Among 15 crystals of two elements, we look for one whose Fermi velocity is 8.1 ×10⁵ m/s, give or take 0.3 ×10⁵ m/s, using PBE in VASP 6.6.1 to calculate one candidate after another.

The following table lists the volume per atom of the candidates, known from earlier calculations.

```
candidate   structure  volume per atom (Å³)
Ta3Ag      Cu3Au type                 17.99
SmO         rock salt                 15.96
TiAg3          P4/mmm                 17.52
Co3Cu          I4/mmm                 11.17
W2Ge           I4/mmm                 15.64
YP2            P6/mmm                 18.73
TaW            P4/nmm                 17.09
NiIr2       CdI2 type                 13.47
InSe        rock salt                 26.01
FeMo             R-3m                 13.65
Ag3Pt            P2/m                 17.21
Pt3Ir          P4/mmm                 15.35
InSb           P4/mmm                 28.14
Co2Rh       CdI2 type                 12.25
HfMn        CsCl type                 15.86
```

The search is guided by earlier results for crystals of two elements, in which a larger volume per atom usually came with a higher Fermi velocity. We begin with TiAg3. Its Fermi velocity comes out as 3.6 ×10⁵ m/s. The result is too low. Aiming higher, we pick a candidate with a larger volume per atom, namely InSe with 26.01 Å³, and obtain 8.0 ×10⁵ m/s. That matches the target of 8.1 ×10⁵ m/s within the tolerance, so the search ends with this crystal.